This section locates the pressure at which the calculated mean nearest-neighbour distance of InN (rock salt) equals 2.332 Å, within 0.002 Å. All runs use PBE+rVV10L in VASP. No setting other than 0, 3, 6 and 12 GPa can be sampled.

The search begins at 0 GPa, with a result of 2.346 Å. The value obtained so far is too high. It is known that pressure usually brings the atoms closer together, so the search moves to 6 GPa and obtains 2.320 Å. Drawing a straight line through the last two results points to about 3.2 GPa. The run at 3 GPa, closest to this, gives 2.332 Å. This lies within the tolerance, and the search ends after three runs.